Suppose we want a crystal with a c-axis Drude plasma energy of 5.719 eV, give or take 0.100 eV, among 13 crystals of space group P6/mmm. We calculate the c-axis Drude plasma energy of the candidates one by one with r2SCAN, using the unnamed code.

Before starting, it helps to look at the volume per atom of the candidates, which earlier calculations have already provided.

| candidate | volume per atom (Å³) |
|---|---|
| SrGa2Ir3 | 17.7 |
| CaPd5 | 17.9 |
| CaCu5 | 14.7 |
| YSi2 | 19.1 |
| NbB2 | 9.2 |
| AlP2 | 15.4 |
| NiGe | 13.9 |
| SrGe2 | 25.6 |
| LuB2 | 11.1 |
| CaZn5 | 17.0 |
| In2Ni3Ag | 16.7 |
| NbP2 | 14.8 |
| MoB2 | 8.7 |

To choose among the candidates, we relied on a trend seen in earlier results for crystals of space group P6/mmm: a larger volume per atom mostly goes with a lower c-axis Drude plasma energy.

The first candidate is SrGe2, and its c-axis Drude plasma energy comes out as 3.512 eV.

This is too low, so we next take a crystal with a smaller volume per atom: YSi2, whose volume per atom is 19.1 Å³. It gives 5.272 eV.

A straight line through the last two results puts the target at a volume per atom of about 17.4 Å³. Of the candidates left, SrGa2Ir3 comes nearest, with 17.7 Å³, and it gives 8.052 eV.

The last two results define a straight line, which meets the target at a volume per atom of about 18.9 Å³. Of the remaining candidates, CaPd5 with 17.9 Å³ is nearest to this, and it gives 5.729 eV.

This crystal is therefore the one we set out to find, with 5.719 eV as the target, and no further candidates needed checking.